## A wanted mean nearest-neighbour distance for Cu3Ag3Bi2 (Pmm2): finding the right biaxial strain in the (001) plane

Here it is shown how the biaxial strain in the (001) plane can be found at which the mean nearest-neighbour distance of Cu3Ag3Bi2 (Pmm2) equals 2.758 Å to within 0.002 Å. Each run is a calculation with PBE in VASP 6.6.1. For this question, the settings at which runs can be carried out are -3, -1.5, 0, +1.5 and +3 %, and no others.

At 0 %, the first run gives 2.741 Å.

The result obtained so far is too low. This can be corrected by using the fact that stretching a crystal usually moves its atoms apart. On that basis +3 % is chosen, giving 2.757 Å.

This is within the tolerance, so the search is complete.